Finding the biaxial strain in the (001) plane that gives In3SbAsP (Pm) a chosen density

For In3SbAsP (Pm) we are looking for the biaxial strain in the (001) plane that gives a density of 5.367 g/cm³, with a tolerance of 0.010 g/cm³. The calculations use PBEsol in VASP. The settings we can run are -2, -1, 0, +1 and +2 %, and those are the only ones available to us.

Starting at +2 %, we get 5.266 g/cm³. Here the physics tells us where to go: stretching a crystal usually lowers its density. Our value is too low, so we step to +1 % and get 5.339 g/cm³. We keep going in the same direction, to 0 %, since the last step didn't reach the target. The result is 5.413 g/cm³. We end up with 0 % and +1 %, two neighbouring settings whose results bracket 5.367 g/cm³ without either falling within the tolerance. The closer one is +1 %, at 5.339 g/cm³. A straight line between them crosses the target at about +0.6 %.